It is to be determined at which share of P replaced by Se the lattice parameter a of InB3P4 (P-4m2) is 3.3783 Å, with a tolerance of 0.0030 Å. PBEsol calculations in GPAW 26.7.0 are used for this. Runs are possible at 0, 6.25, 12.5 and 25 % and at no other settings.

A first run was made at 0 %, giving 3.3586 Å.

The first run used an extreme setting and gave too low a value. The search can therefore proceed in one direction only, and 12.5 % is selected next. The result is 3.3999 Å.

A straight line through the last two runs reaches the target at about 6.0 %. The nearest available setting, 6.25 %, was run next and gave 3.3798 Å.

This agrees with the target of 3.3783 Å within the tolerance. The search is therefore completed, after three runs.